## Searching among crystals that contain copper for a chosen elastic constant C11

Which of 12 crystals that contain copper reaches an elastic constant C11 of 104.28 GPa, within 6.00 GPa? To answer this, I computed the elastic constant C11 of one candidate at a time with EAM in LAMMPS 22 Jul 2025. Earlier calculations provide the volume per atom for each of the candidates. These values are collected in the table below.

```
candidate,volume per atom (Å³)
Co3Cu2Pt3 (R3m),12.81
ZrTiCu2 (P4/mmm),15.34
Cu9Au2Pt (P-3m1),12.62
Co2Cu2Ag (R3m),12.86
Al2Cu3Pt3 (R-3m),13.13
CuAg (CsCl type),14.79
Al2CuPt (P-3m1),16.70
CoCu2Ag2 (R3m),14.19
CoCu8 (I4/mmm),11.75
AlCuAg2 (P3m1),15.83
Ti2TaCu3 (P3m1),15.14
CoCu (R-3m),11.44
```

The choice of candidates was guided by earlier results for crystals that contain copper, in which a larger volume per atom was mostly accompanied by a lower elastic constant C11.

1. I started the search with Ti2TaCu3, whose elastic constant C11 came out as 94.65 GPa.
2. With the result too low, I selected CuAg, which has a smaller volume per atom of 14.79 Å³. It yielded 105.99 GPa.

With this result inside the tolerance, I identified this crystal as the one sought.